Among 12 crystals of space group P4/m, we are looking for one with an elastic constant C12 of 118.67 GPa, within 4.00 GPa. We compute the elastic constant C12 for one crystal after another, using PET-OMat-S in UPET. From earlier calculations, we already know the mean nearest-neighbour distance of each candidate:

```
candidate,mean nearest-neighbour distance (Å)
Ta2Ga3,2.670
Li2TaAsO6,1.968
HfTi5Sn4,2.789
Cs2CdSnI6,3.246
Li2TaSbO6,2.063
GaNi5Hg4,2.586
Rb2CdSnI6,3.212
Zn4GaNi5,2.486
Ta2In3,2.914
Ta2Al3,2.705
HfTi5Ge4,2.621
Fe5Co4Pd,2.466
```

Earlier results for crystals of space group P4/m show that those with a larger mean nearest-neighbour distance mostly have a lower elastic constant C12, and we use this to guide the choice. We start with Li2TaAsO6, and its elastic constant C12 comes out as 123.59 GPa. The result exceeds the target. The next choice, Fe5Co4Pd, has a larger mean nearest-neighbour distance of 2.466 Å and gives 105.65 GPa. The linear estimate from the last two results is a mean nearest-neighbour distance of about 2.105 Å. We take Li2TaSbO6 (2.063 Å), the closest one left, and get 120.87 GPa. That matches the target of 118.67 GPa, and we can stop after three runs.